Selecting among crystals that contain tellurium by band gap

To find which of 11 crystals that contain tellurium reaches a band gap of 2.071 eV within 0.080 eV, the candidates are calculated one after another with Elk at the PBE level. For all candidates the mean atomic mass is available in advance, as the following table shows.

<table>
<tr><th>candidate</th><th>structure</th><th>mean atomic mass (u)</th></tr>
<tr><td>KNa3Te2</td><td>P-4m2</td><td>60.54</td></tr>
<tr><td>KNaTe</td><td>half-Heusler</td><td>63.23</td></tr>
<tr><td>TlCu2Te2</td><td>I4/mmm</td><td>117.33</td></tr>
<tr><td>La2TeO2</td><td>I4/mmm</td><td>87.48</td></tr>
<tr><td>Zn2TeS</td><td>P-4m2</td><td>72.60</td></tr>
<tr><td>CdHgTeS</td><td>R3m</td><td>118.16</td></tr>
<tr><td>Zn2TeSe</td><td>P3m1</td><td>84.33</td></tr>
<tr><td>CdHgTeSe</td><td>Pmm2</td><td>129.89</td></tr>
<tr><td>ZnTe</td><td>wurtzite</td><td>96.49</td></tr>
<tr><td>MgCdTe2</td><td>P-4m2</td><td>97.98</td></tr>
<tr><td>GaInTe2</td><td>P4/mmm</td><td>109.94</td></tr>
</table>

For crystals that contain tellurium, earlier results show that the mean atomic mass and the band gap mostly move in opposite directions, with a higher mean atomic mass usually coinciding with a smaller band gap, and the search made use of this.

MgCdTe2 is taken as the first candidate and yields 1.372 eV.

Because the last value is too low, Zn2TeSe is chosen next for its lower mean atomic mass of 84.33 u, yielding 0.435 eV.

That Zn2TeSe moves the result away from the target shows the limits of the rule of thumb, since the mean atomic mass is not all that counts. Since the target is undershot, the next candidate is KNaTe, whose mean atomic mass is lower at 63.23 u, and it returns 2.034 eV.

This value matches the target of 2.071 eV within the tolerance, so this crystal is the one sought.